## Share of Na replaced by Li required for a given volume per atom of NaCl (rock salt)

This section determines, by PBEsol calculations in GPAW 26.7.0, the share of Na replaced by Li that brings the volume per atom of NaCl (rock salt) to 19.32 Å³ within 0.30 Å³. Only the settings 0, 25, 50, 75 and 100 % can be computed.

The search begins at 75 %, where the value obtained is 17.91 Å³. Result below target, direction unknown. Second run at 100 %: 16.32 Å³. A straight line through the two most recent runs puts the target at roughly 53 %. The next run uses 50 %, the closest possible setting, and yields 19.33 Å³. The tolerance is met, and no further runs are needed. The search took three runs.